# A screen of crystals of three elements for a chosen band gap

Among 11 crystals of three elements, we look for a band gap of 1.614 eV, allowing a tolerance of 0.070 eV. The band gap is computed with LDA (VWN) in FLEUR, one candidate at a time. All structures used here were relaxed beforehand with PBEsol. The table below lists the known mean atomic mass of every candidate.

| candidate | mean atomic mass (u) |
|---|---|
| HfGe3O8 (Immm) | 44 |
| Ga3AsP2 (P3m1) | 58 |
| LuPtBi (P4_2/mmc) | 193 |
| Sr2HN (P-3m1) | 48 |
| SrAu2O4 (I4_1/a) | 78 |
| NaAgO (P4/nmm) | 49 |
| Na3AuO (Pm-3m) | 56 |
| Hf3GeO8 (Immm) | 61 |
| Zn3CdTe4 (P-43m) | 102 |
| ZnSnTe2 (P4/mmm) | 110 |
| Co2Pd5Pt (P4/mmm) | 106 |

The choice of the next candidate follows a tendency seen in earlier results for crystals of three elements, where a higher mean atomic mass mostly goes with a smaller band gap.

1. A first calculation for ZnSnTe2 yields 0.000 eV.
2. With the result below the target, we continue with HfGe3O8, whose mean atomic mass is lower at 44 u. It gives 1.565 eV.

This crystal is therefore the one that was sought, and the search ends after two runs.